This section asks which pressure gives KLiH2S2 (P-4m2) a lattice parameter c of 3.4781 Å, within 0.0300 Å, and answers it with PBEsol calculations in VASP. Calculations can be done at 0, 4, 8 and 12 GPa and at no other setting.

Starting at 0 GPa, the result is 3.8070 Å. It is known that pressure usually shortens the lattice parameters. With the current value too high, the search continues at 4 GPa, which yields 3.4901 Å. This agrees with 3.4781 Å to within the tolerance, and the search is complete.